We want to find the pressure at which the density of Mo (bcc) reaches 10.32 g/cm³, within 0.02 g/cm³. We answer this with calculations using PET-OMat-S in UPET 0.3.1. The runs are limited to 0, 2, 4, 6 and 8 GPa.

We start at 0 GPa. The result is 10.09 g/cm³. The value so far is too low. We know that pressure raises the density. So the next run used 4 GPa. It gave 10.25 g/cm³. A straight line through the last two runs reaches the target at about 5.8 GPa. The nearest setting we can use is 6 GPa. It gives 10.33 g/cm³. That is close enough to the target of 10.32 g/cm³. The search stops here.